Screening crystals of space group Amm2 for a required effective electron mass

We look among 10 crystals of space group Amm2 for one with an effective electron mass of 0.457 mₑ, to within 0.020 mₑ. Each candidate is calculated separately with r2SCAN in VASP 6.6.1.

For each candidate we already have the band gap from previous calculations, as listed here:

| candidate | band gap (eV) |
|---|---|
| Ca2NbBiO6 | 3.49 |
| Al4Sb3As | 0.85 |
| CsGeIBr2 | 1.03 |
| HfPN3 | 1.22 |
| Mg3CdSeS3 | 2.54 |
| KScPb2S6 | 0.89 |
| Cs2Ag4BrCl5 | 2.72 |
| MgSiSb2O8 | 1.61 |
| K4Na4I3ClO2 | 1.91 |
| Ga2In2AsP3 | 1.01 |

We rely on a trend seen earlier for crystals of space group Amm2: where the band gap is larger, the effective electron mass is mostly larger as well. This helps decide which candidate comes next.

Run 1: K4Na4I3ClO2, giving 0.367 mₑ. That is below the target, so the next candidate should have a larger band gap: Mg3CdSeS3, whose band gap is 2.54 eV. It gives 0.231 mₑ. The rule of thumb failed for Mg3CdSeS3, whose result moved away from the target. Band gap is only part of the picture, and the search goes on. Since the value is too low, the next choice is Ca2NbBiO6, whose band gap of 3.49 eV is larger. It yields 0.812 mₑ. The last two results, joined by a straight line, indicate a band gap of about 2.91 eV. The next candidate is therefore Cs2Ag4BrCl5, whose band gap of 2.72 eV is closest, and the calculation gives 0.454 mₑ. This crystal meets the target of 0.457 mₑ within the tolerance, so it is the one we were looking for, found after four runs.